**Mean nearest-neighbour distance of Pt6Si2Ge (P-6) as a function of biaxial strain in the (0001) plane**

At what biaxial strain in the (0001) plane does the mean nearest-neighbour distance of Pt6Si2Ge (P-6) reach 2.476 Å, within 0.003 Å? Calculations with r2SCAN in VASP 6.6.1 are used to answer this. Calculations are available only at -1.5, 0, +1.5 and +3 %.

At 0 %, the first run yields 2.457 Å.

Given that stretching a crystal usually moves its atoms apart and that the present value is too low, the next run uses +3 %. Its result is 2.489 Å.

From a linear estimate through the last two points, the target lies at about +1.8 %. The run at the nearest available setting, +1.5 %, gives 2.476 Å.

This run is within the tolerance, and the search concludes after three runs.